Which of the crystals that contain gallium has the wanted minimum direct gap

Our search covers 13 crystals that contain gallium. The target is a minimum direct gap of 3.374 eV with a tolerance of 0.100 eV. Each step is one calculation with PBEsol in SIESTA.

Earlier calculations give the formation energy of each candidate. The table below lists these values.

| candidate | formation energy (eV/atom) |
|---|---|
| GaInHgTe4 (I-4) | −0.275 |
| GaBP2 (P-4m2) | −0.221 |
| TaGaC2 (P6_3mc) | 0.311 |
| Ga4InN5 (R3m) | −0.573 |
| GaInP2 (R3m) | −0.258 |
| AlGa3O6 (R3) | −2.245 |
| ScAl4GaN6 (P3m1) | −1.505 |
| GaInO3 (C2/m) | −1.783 |
| Sc7GaN8 (Pmm2) | −1.777 |
| AlGa3As3P (Pm) | −0.375 |
| GaIn2AsP2 (I-4m2) | −0.235 |
| GaInCu2O4 (P-3m1) | −1.204 |
| GaAl3N4 (P3m1) | −1.413 |

For crystals that contain gallium, earlier results suggest a pattern. Where the formation energy is higher, the minimum direct gap is mostly smaller. We let this guide the search. Our first calculation is for GaIn2AsP2. The minimum direct gap is 0.525 eV. Too low. To bring the value up, we move to a lower formation energy. The next candidate is AlGa3O6 with −2.245 eV/atom, and it gives 3.443 eV. This is within the tolerance of the target, so this crystal is the one we were looking for.